This search looks among 9 crystals of four elements for one with an effective electron mass of 0.168 mₑ, within 0.010 mₑ. Candidates are calculated one by one with HLE16 in VASP 6.6.1. All structures come from an earlier relaxation with HSE06. Earlier calculations give the band gap of each candidate. The table lists these values.

```json
[
  {"candidate": "BaCa3Sb2O", "structure": "I4mm", "band gap (eV)": 1.40},
  {"candidate": "Zn2SiSnO6", "structure": "R3", "band gap (eV)": 3.58},
  {"candidate": "SiGe2Sn3N8", "structure": "Cm", "band gap (eV)": 1.00},
  {"candidate": "B8SbAsP6", "structure": "Amm2", "band gap (eV)": 1.58},
  {"candidate": "Cd2Cu3AgI8", "structure": "C2", "band gap (eV)": 2.82},
  {"candidate": "Ca2ScTaO6", "structure": "Fm-3m", "band gap (eV)": 3.30},
  {"candidate": "BaSr3Sb2O", "structure": "I4mm", "band gap (eV)": 1.55},
  {"candidate": "GaBAsP", "structure": "Pmm2", "band gap (eV)": 0.94},
  {"candidate": "Cd2CuAg3I8", "structure": "C2", "band gap (eV)": 3.00}
]
```

Among crystals of four elements, a larger band gap mostly goes with a larger effective electron mass. This follows from earlier results and guides the search.

The first candidate is Zn2SiSnO6. Its effective electron mass comes out at 0.341 mₑ. Since the value is too high, we move to a smaller band gap. The candidate is Cd2Cu3AgI8 (2.82 eV), which gives 0.611 mₑ. The result for Cd2Cu3AgI8 moved away from the target, against the rule of thumb. So the band gap is not all that counts. The search goes on. Since the value is too high, we move to a smaller band gap. The candidate is SiGe2Sn3N8 (1.00 eV), which gives 0.163 mₑ. The value fits the target within the tolerance. The search ends after three runs.